The task is to find, among 10 crystals that contain arsenic, one with a shear modulus of 20.9 GPa, give or take 0.7 GPa. Each candidate is calculated in turn with SevenNet-l3i5 in SevenNet.

Each candidate's mean nearest-neighbour distance is already known from past calculations. The table gathers them in one place.

| candidate | mean nearest-neighbour distance (Å) |
|---|---|
| Al2AsP (R3m) | 2.4037 |
| Eu2Sc2As2C (P-6m2) | 2.6170 |
| AlBAs2 (R3m) | 2.2229 |
| SrAl2GaAs (P3m1) | 2.7155 |
| Ga4Sb2AsP (Pm) | 2.4794 |
| In4SbAsP2 (Pmm2) | 2.6505 |
| InAs (wurtzite) | 2.6741 |
| Ga2In3AsP4 (R3m) | 2.4715 |
| SrCa2As2 (P-3m1) | 3.0098 |
| Al2Ga2As3P (Fmm2) | 2.4212 |

Past calculations on crystals that contain arsenic point to a trend. A larger mean nearest-neighbour distance mostly comes with a lower shear modulus. This guides the choice of candidates. We start with SrAl2GaAs. The calculation gives 14.6 GPa. This is below the target. A candidate with a smaller mean nearest-neighbour distance should help, and Ga4Sb2AsP has one, at 2.4794 Å. Its result is 26.1 GPa. Following a straight line through the last two points leads to a mean nearest-neighbour distance of about 2.5862 Å. Among the remaining crystals, Eu2Sc2As2C is closest, at 2.6170 Å. It yields 21.1 GPa. This crystal matches 20.9 GPa closely enough. The search is over.